Using tblite with GFN1-xTB, we search for the strain along [100] under uniaxial stress at which the volume per atom of GaAlAs2 (Cm) comes to 22.728 Å³ within 0.020 Å³. We can run calculations at -1.6, -0.8, 0, +0.8 and +1.6 %, and at no other settings.

The first run, at 0 %, gives 22.815 Å³.

It is well established that stretching a crystal usually gives it more volume. With the current value too high, the sensible next choice is -0.8 %, and it yields 22.727 Å³.

This meets the tolerance, and the search ends here, having taken two runs in total.

Interpolated between the runs, the exact target of 22.728 Å³ falls at approximately -0.791 %.